The task is to find the pressure that gives Zr3MoN4 (Cmmm) a lattice parameter c of 3.2247 Å, to within 0.0020 Å. The lattice parameter c is calculated with MACE-MPA-0 in MACE. Calculations can be run only at the settings 0, 3, 6 and 12 GPa.

Starting at 0 GPa, we obtain 3.2381 Å.

The value so far is too high. It is known that pressure usually shortens the lattice parameters. The next setting is therefore 3 GPa, on the side this points to. It gives 3.2249 Å. This meets the target of 3.2247 Å within the tolerance. The search stops after two runs.